Our goal is a crystal with a density of 6.81 g/cm³, within 0.30 g/cm³, among 11 crystals of space group Cmm2. With MACE-MPA-0 in MACE, we calculate one candidate at a time until we find one.

The following table shows the known mean atomic mass of all candidates.

\begin{tabular}{lr}
\hline
candidate & mean atomic mass (u) \\
\hline
Zr2V3W4Mo & 117 \\
Zr2GeSnO8 & 42 \\
Ta2W3Mo & 168 \\
ZrHf2Pb3O9 & 81 \\
WMoO6 & 47 \\
Hf2GeSnO8 & 56 \\
Ti2Sn3O10 & 41 \\
HfCo5NiGe6 & 74 \\
Al3InSb2As2 & 74 \\
Ti2GeSnO8 & 35 \\
ScHf2NbO8 & 52 \\
\hline
\end{tabular}

The choice of candidates is guided by earlier results for crystals of space group Cmm2, in which a higher mean atomic mass mostly comes with a higher density.

Our first choice is Hf2GeSnO8. Its density is 7.87 g/cm³. Because the value is above the target, we look for a lower mean atomic mass and take Zr2GeSnO8 (42 u). Its result is 5.68 g/cm³. A straight line through the last two results puts the target at a mean atomic mass of about 49 u. Nearest remaining: WMoO6 (47 u), which gives 5.34 g/cm³. The rule of thumb fails for WMoO6, whose result lies further from the target than before. The mean atomic mass alone does not settle the matter, and we carry on. Because the value is below the target, we look for a higher mean atomic mass and take ScHf2NbO8 (52 u). Its result is 6.88 g/cm³. That makes this crystal the one sought, and no further candidates need to be checked.